The task is to find, among 12 crystals of space group P3m1, a crystal whose minimum optical phonon frequency is 119.3 cm⁻¹ to within 4.0 cm⁻¹. Each candidate is calculated in turn with r2SCAN, using VASP. Earlier calculations already give the bulk modulus for each candidate, as listed in the following table.

```
candidate	bulk modulus (GPa)
Mg2HgSeS2	56
Si5Pb	75
LaYO3	133
AlIn2Sb3	48
Al3AsPN	100
MgCd2Te2Se	43
Al4SbAs2P	72
GaAlAs2	75
AlIn2AsP2	71
Hg4TeSe2S	48
GaB2PN2	213
AlInAsP	72
```

For crystals of space group P3m1, earlier results suggest that a higher bulk modulus mostly goes with a higher minimum optical phonon frequency. This trend helps us decide which candidate to try next.

1. As a first candidate we take GaB2PN2, which gives 176.5 cm⁻¹.
2. The result lies above the target. Following the rule of thumb, we pick a crystal whose bulk modulus is lower, namely Al3AsPN (100 GPa), and obtain 86.4 cm⁻¹.
3. A straight line through the last two results puts the target at a bulk modulus of about 141 GPa. Nearest remaining: LaYO3 (133 GPa), which gives 119.7 cm⁻¹.

This matches the target of 119.3 cm⁻¹, so the search stops after three runs.